At what shear strain between [100] and [001] does the mean nearest-neighbour distance of ZrTi2C3 (Immm) come to 2.153 Å, within 0.002 Å? This is answered by calculations with PET-OMAD-S, carried out in UPET. Within this data set, results can only be looked up at 0, +1.2, +2.4 and +3.6 %.

A first run is made at +1.2 %. It gives 2.164 Å. This is too high. With one run it is not yet clear which way to go, so a second run is made at +2.4 %. It gives 2.152 Å. This is within the tolerance, and the search ends after two runs. Interpolated between the runs, the point where the value is exactly 2.153 Å lies at about +2.30 %.